The aim is to locate the biaxial strain in the (001) plane for which the volume per atom of Zr2TiMoN4 (I-4m2) comes to 10.6 Å³ within 0.1 Å³, using r2SCAN in the unnamed plane-wave code. Runs are only possible at -2, -1, 0, +1 and +2 %, so the answer has to come from one of those settings.

The first run, at 0 %, gives 11.0 Å³. Because stretching a crystal usually gives it more volume, a result that is too high points toward −1 %. Running that setting gives 10.8 Å³. Following a linear estimate based on the last two runs, the target lies near −2.0 %. The nearest available choice, −2 %, gives 10.6 Å³. That falls within the tolerance, so no further runs are needed.